# A worked search through crystals that contain zinc for a given effective hole mass

The task is to find which of 11 crystals that contain zinc has an effective hole mass of 0.9 mₑ, within 0.1 mₑ. For this, the effective hole mass of one candidate after another is calculated with PBE, using VASP 6.6.1. The band gap of each candidate is known from earlier calculations and is listed in the following table.

```
candidate       structure  band gap (eV)
ZnCdTe2             P-4m2          0.714
Zn3Cd3Te2Se2S2         Pc          0.642
Ca3ZnO4              R-3m          3.002
CaZnCd2O4              Cm          0.724
Mg2Zn3Se5             R3m          1.459
Mg3Zn3Cd2O8          P3m1          0.672
ScZnTlO4              R3m          0.901
Zn3Ga2O6              R3m          0.879
MgZn6CdO8            Imm2          0.864
MgZn3Si2Sn2N8          C2          1.376
MgZnSi2N4              Pc          3.366
```

The choice of candidates can be guided by earlier results for crystals that contain zinc. In those, the effective hole mass was mostly larger when the band gap was larger.

1. The calculation is first made for ZnCdTe2, giving 0.2 mₑ.
2. A larger band gap should bring the value up, so Mg2Zn3Se5 is chosen, with 1.459 eV. Its result is 0.3 mₑ.
3. The result lies below the target. For this reason Ca3ZnO4 is taken next, as its band gap is larger (3.002 eV). A value of 1.0 mₑ is obtained.

With this crystal the target is reached, so no further candidates need to be calculated.